### Search among crystals with the wurtzite structure for a specified elastic constant C13

Among 11 crystals with the wurtzite structure, the one with an elastic constant C13 of 43.3 GPa, within 2.0 GPa, was sought. The elastic constant C13 was calculated for one candidate at a time with PET-OMAD-S in UPET.

Earlier calculations have provided the volume per atom for each candidate. These values are given below.

```
candidate	volume per atom (Å³)
CuBr	21.802
GaN	11.379
InSb	34.602
AlSb	29.118
GaAs	22.709
CuS	16.834
ZnSe	22.374
AlN	10.466
CdSe	28.156
InN	15.531
BeTe	22.125
```

For crystals with the wurtzite structure, earlier results indicate that the elastic constant C13 is mostly lower where the volume per atom is larger. This was taken into account when the candidates were chosen.

1. A value of 37.2 GPa was obtained for the first candidate, CdSe.
2. A crystal with a smaller volume per atom was needed after this low value, and ZnSe, at 22.374 Å³, was calculated, giving 36.7 GPa.
3. The calculation for ZnSe contradicted the rule of thumb by moving away from the target. Other factors besides the volume per atom are therefore involved, and the search was continued. A crystal with a smaller volume per atom was needed after this low value, and CuBr, at 21.802 Å³, was calculated, giving 42.9 GPa.

With this, the sought crystal was found after three runs in total.